## Matching a target density of states near the Fermi level among films that contain caesium

The search looked for a density of states near the Fermi level of 0.170 states/eV per atom, within 0.040 states/eV per atom, among 8 films that contain caesium. Each candidate was calculated in turn in the unnamed plane-wave code at the PBEsol level. Earlier calculations had given the mean nearest-neighbour distance for each candidate, listed in the table below.

| candidate | crystal structure | film | mean nearest-neighbour distance (Å) |
|---|---|---|---|
| CsSeO4(001) | I4_1/amd | 7.3 Å | 1.8869 |
| CsKRhF6(10-10) | – | 10 Å, Cs at the surface | 2.1225 |
| CsCuBrCl2(100) | Cmcm | 7.2 Å | 2.6246 |
| CsKNF(100) | – | 7 Å, K at the surface | 2.2971 |
| CsRbSbCl6(111) | – | 12 Å, Cs at the surface | 2.7435 |
| CsAgF3(100) | I4/mcm | 12.6 Å | 2.2515 |
| Cs2NF(100) | Imm2 | 5.6 Å | 2.4746 |
| CsCd4As3(11-20) | R-3m | 6.7 Å | 2.7752 |

Among films that contain caesium, a larger mean nearest-neighbour distance had mostly gone with a lower density of states near the Fermi level in earlier results. The choice was guided by this.

The first candidate was CsCuBrCl2(100), whose density of states near the Fermi level came out as 0.576 states/eV per atom.

A candidate with a larger mean nearest-neighbour distance was needed because the result was too high. CsCd4As3(11-20), with 2.7752 Å, gave 0.160 states/eV per atom.

As this crystal met the target of 0.170 states/eV per atom, it was taken as the result of the search.